At which biaxial strain in the (0001) plane does the mean nearest-neighbour distance of Co2Cu4Pt (R3m) reach 2.5460 Å, within 0.0010 Å? Calculations with MACE-MPA-0 in MACE 0.3.16 answer this. Runs are possible only at -3.6, -2.4, -1.2 and 0 %.

Starting at 0 % yields 2.5517 Å.

So far the result is too high. Because stretching a crystal usually moves its atoms apart, the search turns to -2.4 %. The run there gives 2.5398 Å.

From the last two results, a straight line suggests roughly -1.1 %. The nearest choice is -1.2 %, which gives 2.5466 Å.

That meets the target of 2.5460 Å: -1.2 %, with 2.5466 Å, after three runs.

Each run named in the text is listed here, earliest first.

```
strain (%)  mean nearest-neighbour distance (Å)
0                                        2.5517
-2.4                                     2.5398
-1.2                                     2.5466
```